The biaxial strain in the (010) plane is varied until the in-plane stress of ZnHgS2 (Cm) comes to -1.50 GPa, within 0.20 GPa. The runs use r2SCAN in VASP. Only -1.5, -0.75, +0.75 and +1.5 % are possible as settings for the runs.

The first run, at +1.5 %, gives 1.60 GPa. The current result is too high, and more stretching needs more tensile stress. The search therefore continues with -0.75 %, which gives -0.77 GPa. A straight line through the last two points crosses the target at about -1.44 %. Of the available settings, -1.5 % is nearest. It gives -1.52 GPa. That lies within the tolerance around the target of -1.50 GPa. The search stops here.